Among 12 films with (11-20) faces that contain chlorine, we look for one whose electron affinity comes to 1.48 eV, with a tolerance of 0.10 eV. We compute the electron affinity candidate by candidate, using r2SCAN in VASP.

The following table shows the band gap of the candidates, which earlier calculations provide.

```json
[
  {"candidate": "Li5NCl2(11-20)", "crystal structure": "R-3m", "film": "5.4 Å", "band gap (eV)": 2.0},
  {"candidate": "MgCdAsCl(11-20)", "crystal structure": "P3m1", "film": "6.6 Å", "band gap (eV)": 1.0},
  {"candidate": "Li2HCl(11-20)", "crystal structure": "R-3m", "film": "15.0 Å", "band gap (eV)": 4.3},
  {"candidate": "PbClF(11-20)", "crystal structure": "P6_3/mmc", "film": "4.3 Å", "band gap (eV)": 4.5},
  {"candidate": "CdHClO(11-20)", "crystal structure": "P6_3mc", "film": "9.1 Å", "band gap (eV)": 3.5},
  {"candidate": "Ba2TlPCl2(11-20)", "crystal structure": "P-6m2", "film": "8.9 Å", "band gap (eV)": 0.7},
  {"candidate": "Ba2PCl(11-20)", "crystal structure": "R-3m", "film": "9.2 Å", "band gap (eV)": 1.5},
  {"candidate": "YH2Cl(11-20)", "crystal structure": "P6/mmm", "film": "3.8 Å", "band gap (eV)": 3.3},
  {"candidate": "YTeCl(11-20)", "crystal structure": "P6_3mc", "film": "4.2 Å", "band gap (eV)": 2.3},
  {"candidate": "CsClO3(11-20)", "crystal structure": "R3m", "film": "9.5 Å", "band gap (eV)": 5.9},
  {"candidate": "Cu2AsCl(11-20)", "crystal structure": "P3m1", "film": "5.0 Å", "band gap (eV)": 0.2},
  {"candidate": "Cs3BrCl2(11-20)", "crystal structure": "P-3m1", "film": "9.9 Å", "band gap (eV)": 4.6}
]
```

Among films with (11-20) faces that contain chlorine, a larger band gap mostly goes with a smaller electron affinity, according to earlier results. This guides which candidate I pick next.

We start with Li5NCl2(11-20), whose electron affinity comes out at 1.23 eV.

Since the last value is too low, the next candidate is Ba2PCl(11-20), with a smaller band gap of 1.5 eV. We obtain 1.51 eV.

This matches 1.48 eV within the tolerance, so the search ends here after two runs.